A surface energy of 2.56 J/m², within 0.04 J/m², is sought among 9 films that contain tungsten. Candidates are calculated one after another with PBEsol in VASP 6.6.1.

Earlier calculations provide the mean nearest-neighbour distance of all candidates. They are collected in the table below.

```json
[
  {"candidate": "W2Mo(001)", "crystal structure": "I4/mmm", "film": "9.5 Å", "mean nearest-neighbour distance (Å)": 2.6457},
  {"candidate": "HfWO4(010)", "crystal structure": "Cmmm", "film": "3.5 Å", "mean nearest-neighbour distance (Å)": 1.9843},
  {"candidate": "TiWN2(11-20)", "crystal structure": "P-6m2", "film": "5.7 Å", "mean nearest-neighbour distance (Å)": 2.0416},
  {"candidate": "WMo4(010)", "crystal structure": "Fmmm", "film": "4.4 Å", "mean nearest-neighbour distance (Å)": 2.5515},
  {"candidate": "TaWSi4(100)", "crystal structure": "Cmmm", "film": "6.9 Å", "mean nearest-neighbour distance (Å)": 2.5667},
  {"candidate": "W3Mo2Si10(001)", "crystal structure": "Fmmm", "film": "11.3 Å", "mean nearest-neighbour distance (Å)": 2.5392},
  {"candidate": "W2Mo3(010)", "crystal structure": "Fmmm", "film": "8.9 Å", "mean nearest-neighbour distance (Å)": 2.6519},
  {"candidate": "WSi2(110)", "crystal structure": "I4/mmm", "film": "11.3 Å", "mean nearest-neighbour distance (Å)": 2.5360},
  {"candidate": "TaWN2(100)", "crystal structure": "Imm2", "film": "4.3 Å", "mean nearest-neighbour distance (Å)": 2.0906}
]
```

For films that contain tungsten, earlier results link a larger mean nearest-neighbour distance with a higher surface energy in most cases. The choice of the next candidate followed this rule.

The search starts with W2Mo3(010). The result is 3.30 J/m². This exceeds the target. WSi2(110) is chosen next, since its mean nearest-neighbour distance of 2.5360 Å is smaller. The result is 2.55 J/m². This crystal is therefore the one sought.